# Locating a desired mean nearest-neighbour distance among crystals of space group R3m

We sought, among 11 crystals of space group R3m, one with a mean nearest-neighbour distance of 2.59 Å, within 0.03 Å. The mean nearest-neighbour distance was calculated for one candidate at a time, using MACE-MPA-0+D3(BJ) in MACE.

For every candidate, the mean atomic mass is available beforehand, as listed below.

\begin{tabular}{lr}
\hline
candidate & mean atomic mass (u) \\
\hline
Hg5Se2S3 & 125.7 \\
BaYbPBr & 105.3 \\
BiSb3Se6 & 104.8 \\
BaYbPCl & 94.2 \\
GaIn3AsP3 & 72.8 \\
Bi2Te2Se & 150.4 \\
Ga5As3P2 & 63.5 \\
Ca2ZrSnO6 & 38.6 \\
Al5SbAs4 & 55.6 \\
BaYbPI & 117.1 \\
In2AsP & 83.9 \\
\hline
\end{tabular}

For crystals of space group R3m, earlier results indicate that the mean nearest-neighbour distance is mostly larger where the mean atomic mass is higher. This served as a guide in the search.

Starting with Ca2ZrSnO6, we obtain a mean nearest-neighbour distance of 2.10 Å. Being too low, the value calls for a higher mean atomic mass. For In2AsP, with 83.9 u, the result is 2.58 Å. The search among crystals stopped here, with the sought crystal identified after two runs.